**Searching crystals that contain lanthanum for a target density of states near the Fermi level**

Which of these 13 crystals that contain lanthanum reaches a density of states near the Fermi level of 0.361 states/eV per atom, to within 0.030 states/eV per atom? To find out, we run PBEsol calculations in the unnamed code, one crystal after another.

Here is the mean nearest-neighbour distance for each candidate, as found in earlier calculations.

```
candidate  structure  mean nearest-neighbour distance (Å)
LaRh2Si2      I4/mmm                               2.5540
LaNi2SiPb       I4mm                               2.5049
Th3LaZn2        Fmm2                               3.0053
KLaSn2Se6     P4/mmm                               2.8407
LaIrGe        I4_1md                               2.6590
LaCr2B6         Immm                               1.9744
La3SnO         Pm-3m                               2.7017
LaMg2TaO6     P4/mmm                               2.2078
La2AlRuO6     P4/mmm                               2.0450
Ba3LaPb2        Immm                               3.4812
La2Pd2Bi      P4/mbm                               2.9117
LaMg3          Fm-3m                               3.2163
La4BiSbS4     P4/mmm                               2.9577
```

Earlier results for crystals that contain lanthanum show that those with a larger mean nearest-neighbour distance mostly have a higher density of states near the Fermi level. This guides which candidate to try next.

To begin, we calculate KLaSn2Se6 and obtain 0.296 states/eV per atom. That is too low, so we move to a crystal with a larger mean nearest-neighbour distance: La4BiSbS4, at 2.9577 Å. It gives 0.741 states/eV per atom. A straight line through the last two results puts the target at a mean nearest-neighbour distance of about 2.8578 Å. Of the candidates left, La2Pd2Bi comes nearest with 2.9117 Å, and it gives 0.673 states/eV per atom. This is where the search stops. Judging by the results and the guiding rule, a matching crystal would have a mean nearest-neighbour distance somewhere between 2.8407 Å and 2.9117 Å. Among the candidates not yet tried, none lies there. The closest result so far is 0.296 states/eV per atom, for KLaSn2Se6.